## Finding the pressure that gives AlP (zinc blende) the wanted lattice parameter a

In this exercise, the pressure is varied until the lattice parameter a of AlP (zinc blende) lies within 0.010 Å of 5.385 Å. The lattice parameter a is calculated with PBEsol in GPAW 26.7.0. Keep in mind that calculations are possible at 0, 1.5, 3 and 6 GPa only.

At 0 GPa, the first run gives 5.476 Å. So far the result is too high, and it is known that pressure usually shortens the lattice parameters. The search therefore continues with 1.5 GPa and obtains 5.446 Å.

A straight line through the last two runs reaches the target at about 4.5 GPa. The nearest available setting is 6 GPa, which gives 5.366 Å. Next comes 3 GPa, between 1.5 GPa and 6 GPa, whose results lie on either side of the target. It gives 5.418 Å. The search ends without a match. The settings 3 GPa and 6 GPa are next to each other among those available, and 5.385 Å falls between their results, but neither result is within the tolerance. The nearest is 6 GPa at 5.366 Å, and a linear interpolation puts the target at roughly 4.9 GPa.

The table below lists every run described above, in the order in which they were made.

| pressure (GPa) | a (Å) |
|---|---|
| 0 | 5.476 |
| 1.5 | 5.446 |
| 6 | 5.366 |
| 3 | 5.418 |